PBEsol calculations in the unnamed code are run one candidate at a time to find which of 12 crystals that contain zinc has an electronic permittivity of 6.42, within 0.09. Values of the band gap from earlier calculations are collected below for all candidates.

| candidate | band gap (eV) |
|---|---|
| Zn2AlAgSeS3 (Cm) | 1.6 |
| ZnGa2O4 (spinel) | 2.5 |
| Zn3CdSeS3 (P3m1) | 1.3 |
| ZnAlAsSe (R3m) | 1.3 |
| BaZnSO (Cmcm) | 2.1 |
| Zn3BeSeS3 (R3m) | 2.4 |
| MgZnCd2S4 (Pm) | 1.6 |
| Mg3ZnO4 (Cmmm) | 3.3 |
| ZnCdC2N4 (R-3m) | 2.1 |
| MgZn4O5 (C2/m) | 1.4 |
| La2ZnSiO6 (R-3) | 4.2 |
| Zn8Se3S5 (P3m1) | 1.4 |

Among crystals that contain zinc, a larger band gap has mostly gone with a lower electronic permittivity in earlier results. The search uses this as a guide. Zn8Se3S5 is the first candidate. Its electronic permittivity is 6.55. Since the result is too high, Zn2AlAgSeS3 is chosen for its larger band gap (1.6 eV). It gives 6.51. This is within the tolerance of the target, so this crystal is the one sought.